The aim is to find, among 11 point defects in crystals that contain nitrogen, a crystal whose substitution energy is 2.824 eV within 0.100 eV. Each candidate is calculated in turn with MACE-MPA-0 in MACE. Previous calculations give the change in volume per atom of all candidates. They are shown in the following table.

```
candidate  crystal structure                      defect  change in volume (%)
Ga3AlN4                 P3m1  Ge-doped, cell of 32 atoms                  4.88
ZrHfTi2N4               Pmmm  Nb-doped, cell of 32 atoms                 -0.81
Ti4SN4O                   Cm   C-doped, cell of 30 atoms                 -0.48
Hf4C3N                  R-3m   P-doped, cell of 32 atoms                  2.24
Mg2SiGeN4               P2_1   C-doped, cell of 32 atoms                  0.72
Zr8CN7                  C2/m   S-doped, cell of 32 atoms                  2.70
ZrHfN                 Pmn2_1   O-doped, cell of 24 atoms                 -0.08
AlGaAsN                 P3m1   C-doped, cell of 36 atoms                 -0.16
Ga2InN3               P6_3mc  Zn-doped, cell of 36 atoms                 -1.41
HfNbCN                   R3m  Ti-doped, cell of 28 atoms                 -1.08
Sc3InN2             P6_3/mmc  As-doped, cell of 36 atoms                  3.57
```

Earlier results for point defects in crystals that contain nitrogen show that those with a larger change in volume per atom mostly have a higher substitution energy. This guides the choice among the candidates.

Candidate 1 is P-doped Hf4C3N. Its substitution energy is 1.061 eV. This result is too low, so the next candidate should have a larger change in volume per atom. It is Ge-doped Ga3AlN4, with a change in volume per atom of 4.88 %, and gives 5.061 eV. Drawing a straight line through the last two results gives a change in volume per atom near 3.40 %. As-doped Sc3InN2, with a change in volume per atom of 3.57 %, is the nearest candidate left and yields 2.870 eV. This value is within the tolerance. The search ends with this crystal, after three runs.